At what number of layers does ZrS2 (CdI2 type) reach a band gap of 0.969 eV, within 0.010 eV? Calculations with PBE+D3(BJ) in VASP 6.6.1 can answer that, as follows. Only the following settings can be run: 1, 2, 3 and 5 layers.

At 2 layers the result is 1.003 eV. Too high so far. To see which way the value moves, a second run at 1 layer is needed, and it gives 1.093 eV. The last step went the wrong way, so the next run is at 3 layers, on the other side. It gives 0.964 eV. That falls within the tolerance around the target, which ends the search.